The question is what biaxial strain in the (001) plane brings the volume per atom of GeSn3O8 (I-42m) to 11.398 Å³, give or take 0.030 Å³. It is settled by rigid-ion Morse calculations in LAMMPS. Runs are possible only at -2.4, -1.2, 0, +1.2 and +2.4 %.

First run at 0 %: the result is 11.233 Å³. +1.2 % is tried next because the value so far is too low and stretching a crystal usually gives it more volume. The result is 11.409 Å³. The result is within the tolerance. The search is complete after two runs.